The goal is a maximum zone-centre phonon frequency without LO shift of 825 cm⁻¹, within 20 cm⁻¹. We test 8 crystals of space group P3m1 that contain nitrogen one by one, using PBEsol in the unnamed plane-wave code.

The mean nearest-neighbour distance of the candidates, from earlier calculations, is listed below.

| candidate | mean nearest-neighbour distance (Å) |
|---|---|
| ScAl5N6 | 1.9108 |
| Al5GaP3N3 | 2.0365 |
| TaVN | 2.0494 |
| ZrTaNb2N4 | 2.1938 |
| ScIn5N6 | 2.1374 |
| YAlBN3 | 1.7874 |
| InB2N3 | 1.6229 |
| ScGa5N6 | 1.9613 |

For crystals of space group P3m1 that contain nitrogen, mean nearest-neighbour distance and maximum zone-centre phonon frequency without LO shift mostly move in opposite directions in earlier results. A larger mean nearest-neighbour distance therefore suggests a lower maximum zone-centre phonon frequency without LO shift.

For ZrTaNb2N4, the first candidate, the maximum zone-centre phonon frequency without LO shift is 667 cm⁻¹. Below the target, the search moves to a smaller mean nearest-neighbour distance and takes TaVN (2.0494 Å). This gives 590 cm⁻¹. The result for TaVN moved away from the target, against the rule of thumb. So mean nearest-neighbour distance is not all that counts. The search goes on. Since the value is too low, we try ScAl5N6. Its mean nearest-neighbour distance of 1.9108 Å is smaller. The result is 829 cm⁻¹. The result is close enough to 825 cm⁻¹, so this is the crystal looked for.